At which pressure does the volume per atom of Sc2GaInO6 (P-6m2) come to 12.26 Å³, within 0.02 Å³? I used SevenNet-l3i5 calculations in SevenNet to find out. Only the settings 0, 1.5, 3 and 6 GPa are open to calculation here.

At 0 GPa, the first run gives 12.38 Å³.

The current value is too high. From physics, pressure lowers the volume per atom. The next setting is therefore 1.5 GPa, and there the value is 12.27 Å³. I accepted this value, since it lies within the tolerance, and made no further runs.